The aim here is to find the share of As replaced by Sb at which Be2SiSnAs4 (I-4) has a longitudinal speed of sound of 5.3 km/s, within 0.1 km/s. The calculations use PET-MAD-S 1.6 in UPET 0.3.1. We only have calculations at 0, 25, 50, 75 and 100 %, so those are the settings to choose from.

A first calculation at 75 % comes out at 4.7 km/s. Too low so far. To see which way the value moves, we add a run at 50 %, which gives 4.9 km/s. Going by a straight line through the last two runs, the target should be at about 0 %. Running at the nearest setting, 0 %, gives 5.4 km/s. This lands within the tolerance around the target of 5.3 km/s, so no further runs are needed.